I looked for the biaxial strain in the (001) plane at which La3InN (Pm-3m) has a maximum zone-centre phonon frequency without LO shift of 340 cm⁻¹, allowing 2 cm⁻¹ either way, and used r2SCAN in VASP 6.6.1 for every run. The available settings are -3, -2, -1 and 0 %. No runs are possible between or beyond these values.

My first run was at 0 %. It gave 294 cm⁻¹. Starting from the extreme setting gave a result below the target, so there was only one direction left to go. I moved to -1 %, and the result was 311 cm⁻¹.

Following a straight line through the last two runs leads to about -2.7 %. The nearest available setting, -3 %, gave 341 cm⁻¹. Since this lies within the tolerance, no further runs were needed. The search took three runs in total.